We want the biaxial strain in the (001) plane at which the volume per atom of AlGa3As2N2 (Cmm2) comes to 16.47 Å³, give or take 0.03 Å³, and we are finding it with PBE+D3 in CP2K 2026.2. For now, the set of settings we can run is limited to -2, -1, 0, +1 and +2 %.

At 0 %, the starting point, the result is 16.64 Å³. So far the result is too high. Since stretching a crystal usually gives it more volume, we moved to -2 % next, and that gave 16.31 Å³. A linear estimate from the last two runs points to about -1.0 %. The nearest available setting is -1 %, and it gives 16.47 Å³. At -1 % we get 16.47 Å³, close enough to 16.47 Å³, and the search ends after three runs.

The table below lists every run described above, in the order in which it was done.

| strain (%) | volume per atom (Å³) |
|---|---|
| 0 | 16.64 |
| -2 | 16.31 |
| -1 | 16.47 |